The aim is to find the pressure at which the bulk modulus of Ca (fcc) comes to 20.2 GPa, within 0.8 GPa. Calculations with PET-OMAD-S in UPET are used for this. Only the settings 0, 1.5, 3 and 6 GPa are available for runs.

The first run, at 0 GPa, gives 17.7 GPa. The first value, obtained at the extreme setting, falls short of the target. Only one side is left open, and the next run, with 1.5 GPa, gives 21.7 GPa. The settings 0 GPa and 1.5 GPa are adjacent, and the target, 20.2 GPa, falls between their results. Neither lies within the tolerance, so the search ends without a match. The nearest result is that of 1.5 GPa, 21.7 GPa. Linear interpolation places the target at about 0.9 GPa.